The biaxial strain in the plane normal to [001] required for a chosen shortest interatomic distance in Ge (diamond)

The problem is to find the biaxial strain in the plane normal to [001] at which the shortest interatomic distance of Ge (diamond) reaches 2.472 Å, within 0.001 Å. Calculations with r2SCAN in the unnamed plane-wave code are used to answer it. The admissible settings for a run are 0, +1.04, +1.53, +2.44 and +2.58 %. No other values can be treated.

The calculation at 0 %, our starting point, gives 2.456 Å. We know from physics that stretching a crystal usually moves its atoms apart. With the present value too low, the appropriate next setting is +1.53 %, and the calculation there gives 2.473 Å. The result therefore meets the target within the tolerance. In total, two runs were needed. Interpolated between the runs, the setting for exactly 2.472 Å is about +1.440 %.